Calculations with PET-MAD-S 1.6 in UPET, made one candidate at a time, are used to find which of 11 crystals of space group Pmn2_1 reaches a transverse speed of sound of 2.84 km/s, within 0.06 km/s.

Here are the candidates alongside their mean nearest-neighbour distance, as found in earlier calculations.

\begin{tabular}{lr}
\hline
candidate & mean nearest-neighbour distance (Å) \\
\hline
Pd2GeSn & 2.5824 \\
TiWO5 & 1.7982 \\
ZrPtGe2 & 2.5767 \\
Ga2InSbAsP & 2.4788 \\
CuAgPdSn & 2.7731 \\
PtIrSi2 & 2.4014 \\
Ag3AsSe4 & 2.4566 \\
InCd2AgS4 & 2.5022 \\
BaSrF4 & 2.5168 \\
GaAlN2 & 1.9007 \\
Ga2AsCl & 2.4232 \\
\hline
\end{tabular}

Previous results for crystals of space group Pmn2_1 suggest a useful rule: where the mean nearest-neighbour distance is larger, the transverse speed of sound is mostly lower. The search makes use of this. The search opens with Pd2GeSn, and the result is 1.88 km/s. Too low, so we turn to a smaller mean nearest-neighbour distance, choosing Ga2AsCl (2.4232 Å), which gives 1.83 km/s. The result for Ga2AsCl moved away from the target, against the rule of thumb, so the mean nearest-neighbour distance is not all that counts. The search goes on. Since the value is below the target, a crystal with a smaller mean nearest-neighbour distance comes next. GaAlN2, whose mean nearest-neighbour distance is 1.9007 Å, yields 5.00 km/s. That is too high, so the next candidate should have a larger mean nearest-neighbour distance: PtIrSi2, with 2.4014 Å. It gives 2.85 km/s. With that result, the search has found its crystal, after four runs.